**Searching crystals of space group R-3m that contain cobalt for a target volume per atom**

Which of 13 crystals of space group R-3m that contain cobalt has a volume per atom of 13.39 Å³, within 0.20 Å³? We calculate the volume per atom with PBE in VASP 6.6.1, one candidate at a time.

The following list shows the mean atomic mass, known for all candidates.

```json
[
  {"candidate": "Dy2Fe15Co2", "mean atomic mass (u)": 67.40},
  {"candidate": "Sm2Ga2Co15", "mean atomic mass (u)": 69.69},
  {"candidate": "Dy2Fe11Co6C3", "mean atomic mass (u)": 60.41},
  {"candidate": "Ca2Mn5Co12", "mean atomic mass (u)": 55.90},
  {"candidate": "CoPdPt2Si8", "mean atomic mass (u)": 65.02},
  {"candidate": "V13MnCo12", "mean atomic mass (u)": 54.78},
  {"candidate": "Tb2Al3Co14", "mean atomic mass (u)": 64.41},
  {"candidate": "CoPtTe2", "mean atomic mass (u)": 127.30},
  {"candidate": "AlInCo4Ru2", "mean atomic mass (u)": 72.46},
  {"candidate": "Mn4AlCo8Si3", "mean atomic mass (u)": 50.15},
  {"candidate": "Nb7Co6", "mean atomic mass (u)": 77.23},
  {"candidate": "CoPdIr2Si8", "mean atomic mass (u)": 64.54},
  {"candidate": "TbCo12B6", "mean atomic mass (u)": 49.00}
]
```

The choice follows a trend seen in earlier results for crystals of space group R-3m that contain cobalt. Those with a higher mean atomic mass mostly have a larger volume per atom.

The search begins with Sm2Ga2Co15, whose volume per atom is 13.16 Å³.

The value is too low. Next comes AlInCo4Ru2, with a higher mean atomic mass of 72.46 u, and it gives 13.30 Å³.

After two runs, AlInCo4Ru2 gives 13.30 Å³ and meets the target of 13.39 Å³.